Finding the biaxial strain in the (110) plane that gives Zn4SiSnO8 (I-4) a chosen volume per atom

We look for the biaxial strain in the (110) plane at which the volume per atom of Zn4SiSnO8 (I-4) reaches 12.120 Å³ within 0.009 Å³, and answer this with PBEsol calculations in the unnamed plane-wave code. Only the settings -1.5, -1, -0.5 and 0 % are open to calculation.

The first run, at -0.5 %, gives 12.247 Å³.

The current result is too high. It is known that stretching a crystal usually gives it more volume. The search accordingly steps to -1 %, where the value becomes 12.185 Å³.

Drawing a straight line through the last two results, we expect the target at about -1.52 %. The nearest setting, -1.5 %, yields 12.123 Å³.

This lies within the tolerance of the target, so the search ends.